## Finding a wanted density among crystals that contain oxygen

The aim is to find, among 12 crystals that contain oxygen, a crystal whose density is 4.00 g/cm³ within 0.20 g/cm³. We use PBE in CP2K 2026.2 and calculate one candidate at a time.

The mean atomic mass is already known for every candidate and is listed below.

| candidate | structure | mean atomic mass (u) |
|---|---|---|
| TiRu2BiO6 | R3 | 55.5 |
| Ge2SnO6 | C222 | 40.0 |
| MgZnCd4O6 | C2 | 52.9 |
| YInSi2O7 | C2 | 33.8 |
| CaWO4 | I4_1/amd | 48.0 |
| Ge2CO6 | C2 | 28.1 |
| Mg3Cd2O5 | I-4m2 | 37.8 |
| W2SiGeO8 | Pmmm | 49.7 |
| TiAlO3 | R3c | 24.6 |
| Y2ScBiO6 | R3 | 52.8 |
| TiC2O6 | C2 | 18.7 |
| LaTiO3 | cubic perovskite | 47.0 |

Earlier work on crystals that contain oxygen shows that their densities mostly grow with their mean atomic masses, so the mean atomic mass of a candidate is a fair guide to its density. Our first choice is TiC2O6, with a result of 3.04 g/cm³. This is too low, so we go to a crystal with a higher mean atomic mass: TiAlO3, whose mean atomic mass is 24.6 u. It gives 4.19 g/cm³. This crystal meets the target of 4.00 g/cm³, so the search stops after two runs.